The goal is the pressure at which BP (wurtzite) has a shear modulus of 146.5 GPa, to within 0.5 GPa. Each run uses PET-OMAD-S in UPET 0.3.1. Calculations can be done for 0, 4, 8 and 16 GPa and for no other setting.

A first calculation at 0 GPa gives 137.6 GPa. The value from the first run is too low. That run used an extreme setting, so every remaining setting lies on one side. We try 4 GPa next and get 139.5 GPa. A straight line through the last two runs reaches the target near 18.7 GPa. The nearest available setting is 16 GPa, which gives 146.7 GPa. This is within the tolerance. The search ends.